Among 14 crystals that contain silicon, a crystal with a volume per atom of 25.7 Å³, within 0.6 Å³, is sought. Calculations with revTPSS in VASP 6.6.1 are carried out for one candidate after another. Known values of the mean atomic mass for the candidates are given in the following table.

| candidate | structure | mean atomic mass (u) |
|---|---|---|
| SiGe4Sn5 | Cm | 91.2 |
| SiGe | zinc blende | 50.4 |
| Ti2VMoSi4 | Pmmm | 44.4 |
| Ti2VSi4Ge2 | C222 | 44.9 |
| Si4GeSn3 | P2 | 67.6 |
| Si4Ge3Sn | Pmm2 | 56.1 |
| Pt4SiGe3 | Pm | 128.3 |
| Si3CO8 | C2/m | 18.7 |
| Si3Ge4Sn3 | R3m | 73.1 |
| Si3Ge5 | P-43m | 55.9 |
| SiSn7 | P-43m | 107.4 |
| PtSi | zinc blende | 111.6 |
| MnSi2 | I4/mcm | 37.0 |
| TiSi | Pnma | 38.0 |

For crystals that contain silicon, earlier results indicate that the mean atomic mass and the volume per atom mostly rise together. Candidates were therefore chosen on this basis.

Si3CO8 is calculated first. A volume per atom of 7.7 Å³ is obtained.

A crystal with a higher mean atomic mass is required, as the last value is too low. SiSn7, whose mean atomic mass is 107.4 u, yields 32.9 Å³.

The straight line through the two latest results indicates a mean atomic mass of about 82.1 u. Among those left, Si3Ge4Sn3, at 73.1 u, is nearest. It yields 25.5 Å³.

The target of 25.7 Å³ is matched within the tolerance by this crystal, and the search was closed after three runs.